### Determination of the strain along [11-20] under uniaxial stress that sets the band gap of ZnGeO3 (R3c)

Calculations with PBEsol in the unnamed code determine which strain along [11-20] under uniaxial stress brings the band gap of ZnGeO3 (R3c) to 1.57 eV, within 0.01 eV. The settings at which a run can be performed are -2, -1, 0, +1 and +2 %, and no intermediate values are available.

The search starts at 0 %, which gives 1.66 eV. The result exceeds the target, and one run gives no direction. The second run, at −1 %, yields 1.67 eV.

The direction was wrong. A run at +1 %, on the opposite side, gives 1.62 eV. By a linear estimate through the last two points, the target lies at about +3.0 %. The next run uses +2 % and yields 1.57 eV. This meets the target of 1.57 eV within the tolerance, and the search is complete after four runs.